Using PBE in CP2K 2026.2, we calculate the volume per atom of 10 crystals of space group R-3c one after another until one reaches 16.78 Å³ within 0.60 Å³. Each candidate's mean atomic mass, known in advance, appears in the table below.

```
candidate	mean atomic mass (u)
MgCO3	16.86
LiNbO3	29.57
InBO3	34.73
GaBO3	25.71
AlBO3	17.16
AlBiO3	56.79
Ag3BSe3	81.62
Cs6Cl4O	86.84
Sr3CdPtO6	60.58
LuYO3	62.37
```

Earlier results for crystals of space group R-3c show that those with a higher mean atomic mass mostly have a larger volume per atom, and this trend guides the choice among the candidates.

A first calculation for AlBO3 gives 8.19 Å³. This is too low, so we turn to a crystal with a higher mean atomic mass: LiNbO3, with 29.57 u, gives 11.01 Å³. A linear estimate from the last two points suggests a mean atomic mass near 54.96 u. The closest remaining candidate is AlBiO3, at 56.79 u, giving 11.20 Å³. The value falls short of the target, and we choose Ag3BSe3, whose mean atomic mass is higher at 81.62 u. It gives 24.45 Å³. The last two results place the target at a mean atomic mass of about 67.25 u on a straight line. Nearest among the remaining crystals is LuYO3 (62.37 u), which gave 14.27 Å³. Search terminated without result. From the results so far and the search rule, the sought crystal should have a mean atomic mass between 62.37 u and 81.62 u. None of the untried candidates falls in this interval. Closest value obtained: 14.27 Å³, for LuYO3.